## Screening crystals of four elements for a target band gap

Among 10 crystals of four elements, one was sought whose band gap came to 3.482 eV, to within 0.070 eV. The candidates were calculated one by one with HSE06@PBE, using GPAW 26.7.0. The atomic positions and cells had been relaxed with PBE before the present calculations were made.

The values of the mean atomic mass, known in advance for each candidate, are collected below.

| candidate | structure | mean atomic mass (u) |
|---|---|---|
| TaInSn2O6 | P4/mmm | 62.92 |
| Li2TaNbO6 | Cm | 38.37 |
| Zr2SnPbO6 | P4/mmm | 60.44 |
| GaInBN3 | Cm | 39.56 |
| CsK3Ag2Bi2 | Pm | 110.49 |
| CsBa2AsBr2 | P-6m2 | 107.05 |
| Sr2NbAlO6 | P4/mmm | 39.11 |
| Ca2NbAlO6 | P4/mmm | 29.60 |
| Na6BrClO2 | P4/mmm | 28.53 |
| BaPbSO | R3m | 98.15 |

Among crystals of four elements, a higher mean atomic mass had mostly gone with a smaller band gap in earlier results. The choice of candidates followed this trend.

1. The search began with Sr2NbAlO6, which gave 2.501 eV.
2. Since the result was too low, the search moved to Na6BrClO2, a crystal with a lower mean atomic mass of 28.53 u. Its value was 3.449 eV.

The crystal examined last was accordingly the one being looked for.